# The Drude plasma energy as a criterion for choosing among crystals that contain copper

Among 11 crystals that contain copper, one with a Drude plasma energy of 8.8 eV, within 0.1 eV, is wanted. Calculations with PBE in VASP treat one candidate at a time. The table below lists the Fermi velocity of each candidate, as known from earlier calculations.

| candidate | structure | mean Fermi velocity (×10⁵ m/s) |
|---|---|---|
| Fe2NiCu | P3m1 | 3.18 |
| InCo2Cu | P3m1 | 2.88 |
| AlCuMo2 | P4/mmm | 5.56 |
| CoNi2Cu | P-6m2 | 2.77 |
| Co2Cu | CdI2 type | 3.87 |
| Co2CuAg | P3m1 | 4.52 |
| Al2CuAg | Heusler | 9.25 |
| NiCu | I4_1/amd | 2.01 |
| AlCoCuPt | P4mm | 2.74 |
| Li2CuGe | F-43m | 9.20 |
| AlCu3 | Cu3Au type | 10.53 |

Earlier work on crystals that contain copper shows a common tendency. Those with the higher Fermi velocity mostly also have the higher Drude plasma energy. The next candidate is chosen with this in mind.

A first calculation for Co2CuAg gives a Drude plasma energy of 6.3 eV.

Since the value is too low, the next candidate should have a higher Fermi velocity. For Al2CuAg (9.25 ×10⁵ m/s), the result is 8.1 eV.

Too low a result points to a crystal with a higher Fermi velocity. The choice is AlCu3, with 10.53 ×10⁵ m/s. It yields 8.8 eV.

With this result the target is met within the tolerance. This crystal is the answer, and the search took three runs.